The problem is to find which of 14 crystals of space group P2/m has a mean nearest-neighbour distance of 2.4938 Å, within 0.0300 Å. The mean nearest-neighbour distance is calculated with PBEsol in VASP, for one candidate at a time.

The known values of the mean atomic mass for the candidates are given in the following table.

```json
[
  {"candidate": "Ca4SnPbO8", "mean atomic mass (u)": 43.9},
  {"candidate": "Cr2CuS4", "mean atomic mass (u)": 42.3},
  {"candidate": "AlW7", "mean atomic mass (u)": 164.2},
  {"candidate": "CoNiRu2Si8", "mean atomic mass (u)": 45.4},
  {"candidate": "NaLi2F3", "mean atomic mass (u)": 15.6},
  {"candidate": "TiTaNb2Re4", "mean atomic mass (u)": 144.9},
  {"candidate": "MgInTe2I", "mean atomic mass (u)": 104.2},
  {"candidate": "Ru3WO8", "mean atomic mass (u)": 51.3},
  {"candidate": "Si3Pb", "mean atomic mass (u)": 72.9},
  {"candidate": "BaSrSb4O12", "mean atomic mass (u)": 50.2},
  {"candidate": "Mg4ZnSnO6", "mean atomic mass (u)": 31.4},
  {"candidate": "Co4NiCu2Ir", "mean atomic mass (u)": 76.7},
  {"candidate": "GaInAg2O4", "mean atomic mass (u)": 58.0},
  {"candidate": "Zr4CN3", "mean atomic mass (u)": 52.4}
]
```

For crystals of space group P2/m, earlier results indicate that the mean nearest-neighbour distance is mostly larger where the mean atomic mass is higher. The choice of candidate is guided accordingly.

The first calculation, for Zr4CN3, yields a mean nearest-neighbour distance of 2.2882 Å. As the result is too low, we proceed to Co4NiCu2Ir, whose mean atomic mass of 76.7 u is higher. The calculation gives 2.4804 Å. The value is within the tolerance of the target, and this crystal is the one sought.